At what strain along [001] under uniaxial stress does the mean nearest-neighbour distance of HfO2 (P4_2/nmc) come to 2.044 Å, within 0.001 Å? To answer this, we ran calculations with PET-OMAD-S in UPET at a sequence of settings. Only the settings -2, -1, 0, +1 and +2 % were available for runs, and no values between them have been computed.

At 0 %, the first calculation returned 2.052 Å. Since the value was above the target and one run alone gave no indication of direction, we tried -2 % next and obtained 2.060 Å.

The last two runs, joined by a straight line, point to about +2.0 %. At +2 %, the nearest setting we could use, the calculation gave 2.044 Å. The result matches the target of 2.044 Å within the tolerance, and with three runs made the search was finished.